This search addresses the thickness of a film with (110) faces at which PbS (rock salt) attains a work function of 4.328 eV (tolerance 0.007 eV), using Quantum ESPRESSO 7.5 at the PBEsol level. Runs could be performed at 6.3, 10.4, 14.6 and 18.8 Å only.

At 14.6 Å, a value of 4.224 eV is obtained.

Being too low, this value is followed by a second run at 18.8 Å, which is needed to determine the direction of change and gives 4.194 eV.

As the value moved away from the target, the search is turned around, and the next run at 10.4 Å yields 4.270 eV.

The direction is confirmed but the distance is too short, so the next run is placed at 6.3 Å. It results in 4.327 eV.

This result is within the tolerance, so the search was concluded.